Searching among sheets that contain tin for a prescribed effective electron mass

We search 10 sheets that contain tin for one with an effective electron mass of 0.526 mₑ to within 0.020 mₑ, computing each candidate in turn with rev-vdW-DF2 in VASP 6.6.1.

The candidates and their band gap, as obtained in earlier calculations, are:

```
candidate            form  band gap (eV)
Sn2SbS2I3        2 layers           0.96
V2Sn3O8      single layer           2.19
ZnSnSeS          3 layers           0.99
SnS2             3 layers           1.38
Ge5Sn3Se4S4      2 layers           0.38
Sn4SeS3          2 layers           0.70
SnPbTe2      single layer           0.91
Ge2Sn2Se3S       2 layers           0.69
GeSn2Se3S3   single layer           0.50
GeSnS2           3 layers           0.70
```

Prior data on sheets that contain tin link a larger band gap with a larger effective electron mass in most cases. This relation directs the search.

For V2Sn3O8, the first candidate, the effective electron mass comes out as 1.397 mₑ.

Too high: the next candidate needs a smaller band gap. Sn2SbS2I3, at 0.96 eV, yields 0.324 mₑ.

A linear estimate from the last two results places the target near a band gap of 1.19 eV. The closest remaining candidate, SnS2 at 1.38 eV, yields 0.404 mₑ.

No remaining candidate has a band gap in the expected range of 1.38 eV to 2.19 eV, a range that follows from the results and the search rule together. The search therefore stops after three runs. The closest result is 0.404 mₑ, for SnS2.